## Search for a specific shear modulus among crystals that contain arsenic

The aim was to find, among 8 crystals that contain arsenic, a crystal whose shear modulus is 10.0 GPa to within 1.0 GPa. Each candidate was calculated separately using PBE in VASP 6.6.1.

The table below gives the mean nearest-neighbour distance of the candidates, taken from earlier calculations.

| candidate | structure | mean nearest-neighbour distance (Å) |
|---|---|---|
| Al2InAsP2 | P3m1 | 2.450 |
| ZnGeAs2 | P-4m2 | 2.469 |
| Cs5Ca2As3 | I4/mmm | 3.509 |
| Al3InSb3As | R3m | 2.621 |
| NaCuAs | P6_3/mmc | 2.635 |
| AlInAs2 | R3m | 2.528 |
| Al3Ga2AsP4 | R3m | 2.392 |
| K2Ca2SbAs | P4mm | 3.177 |

Earlier results for crystals that contain arsenic show that those with a larger mean nearest-neighbour distance mostly have a lower shear modulus, and this is used to guide the choice of candidates. The first candidate is AlInAs2, with a calculated shear modulus of 31.5 GPa. The value is too high. Moving to a larger mean nearest-neighbour distance, the next candidate was K2Ca2SbAs, with 3.177 Å, and it gave 10.1 GPa. That matches the target of 10.0 GPa, so this crystal is the one looked for.